Task: find the pressure at which the volume per atom of Sc3InO6 (Pm) reached 12.620 Å³, within 0.030 Å³. Calculations were run with r2SCAN in VASP. Settings available for the runs: 0, 2, 4 and 8 GPa. Nothing in between could be run.

Started at 4 GPa. Result: 12.333 Å³.

The value so far was too low. Since pressure lowers the volume per atom, the next run used 0 GPa, on the side this pointed to, and gave 12.621 Å³.

That met the target within the tolerance. The search was closed after two runs.